Adjusting strain along [010] under uniaxial stress to reach a target volume per atom for AlGaAsP (Pmm2)

The aim is to find the strain along [010] under uniaxial stress at which the volume per atom of AlGaAsP (Pmm2) reaches 21.339 Å³, within 0.020 Å³. This is determined with PBEsol calculations in Quantum ESPRESSO. Runs are available at -2.4, -1.6, -0.8 and 0 % and at no intermediate or further settings.

The first run, at 0 %, gives 21.488 Å³. It is known that stretching a crystal usually gives it more volume. With the current value too high, this points to -0.8 % as the next setting. The run gave 21.401 Å³. Drawing a straight line through the last two points puts the target near -1.37 %. The run at -1.6 %, the nearest available setting, gives 21.296 Å³. No available setting meets the target. The neighbouring settings -1.6 % and -0.8 % give results on either side of 21.339 Å³, both outside the tolerance. -1.6 % comes closest with 21.296 Å³, and linear interpolation places the target at about -1.27 %.